The question was at which strain along [100] under uniaxial stress the transverse strain of TiGeO4 (Pmmm) reaches 0.587 %, within 0.060 %. We answered it with rigid-ion Morse calculations in LAMMPS 22 Jul 2025. Only the settings -2, -1, +1 and +2 % were available for the runs.

The first run, at +1 %, gave -0.287 %. Because a crystal that is stretched in one direction usually shrinks across it and the last result was too low, the next setting followed directly: -1 %. Its run gave 0.296 %. A linear estimate from the last two runs gave about -2.0 %. At -2 %, the nearest available setting, the result was 0.598 %. That result met the target of 0.587 %, and no further runs were made.